The aim was a volume per atom of 27.54 Å³ for Ga3InTe2Se2 (P3m1), within 0.05 Å³, by varying the biaxial strain in the (0001) plane. Calculations used PBE+D4 in VASP. Only -2.4, -1.6, -0.8 and 0 % are available as settings for the runs.

At 0 %, the result is 28.22 Å³.
The current result is too high. Because stretching a crystal usually gives it more volume, the search moved to -0.8 %, which gave 27.90 Å³.
The linear estimate is -1.70 %. The nearest setting we can use is -1.6 %. It gives 27.56 Å³.
This meets the target within the tolerance. The search required three runs.